## Reaching a target density in ZrHfGe2O8 (I-4) by varying the biaxial strain in the (001) plane

The task is to find the biaxial strain in the (001) plane that brings the density of ZrHfGe2O8 (I-4) to 7.13 g/cm³, within 0.02 g/cm³. Each run is a MACE-MPA-0 calculation in MACE. Runs are available only at -4.5, -3, -1.5 and 0 %.

The first run, at 0 %, gives 7.01 g/cm³. At this point the value is too low. A known fact helps here: stretching a crystal usually lowers its density. It points the search toward -3 %. The value for -3 % is 7.24 g/cm³. A linear estimate from the last two runs points to about -1.6 %. The closest setting we can use is -1.5 %. The result there is 7.13 g/cm³. The target was 7.13 g/cm³. This result lies within the tolerance, so we stop after three runs.